# Screening crystals that contain gallium for a target band gap

The search is for a crystal among 10 crystals that contain gallium whose band gap is 5.0 eV within 0.2 eV. Calculations with r2SCAN in the unnamed plane-wave code are done for one candidate at a time.

For each candidate, mean nearest-neighbour distance is already known from earlier calculations and is listed here:

```
candidate            mean nearest-neighbour distance (Å)
GaAs (rock salt)                                    2.66
Na2AlGaS4 (I-4)                                     2.39
LaSc2GaO6 (R3)                                      2.05
GaRu (CsCl type)                                    2.60
AlGa2As3 (Imm2)                                     2.45
AlGa3P4 (P3m1)                                      2.36
ScGa2 (cubic Laves)                                 2.79
Al6GaInAs8 (Imm2)                                   2.47
AlGa4P4N (R3m)                                      2.23
Al2Ga3InSb6 (Cm)                                    2.67
```

Since earlier results for crystals that contain gallium show that a smaller band gap is mostly found together with a larger mean nearest-neighbour distance, the candidates were chosen accordingly.

The search begins with ScGa2. Its band gap comes out as 0.0 eV. To bring the result up, AlGa4P4N was tried, having a smaller mean nearest-neighbour distance of 2.23 Å. It gives 0.6 eV. The value is too low. A candidate with a smaller mean nearest-neighbour distance, LaSc2GaO6 at 2.05 Å, was calculated next and yields 4.9 eV. This crystal meets the tolerance and is the one that was looked for.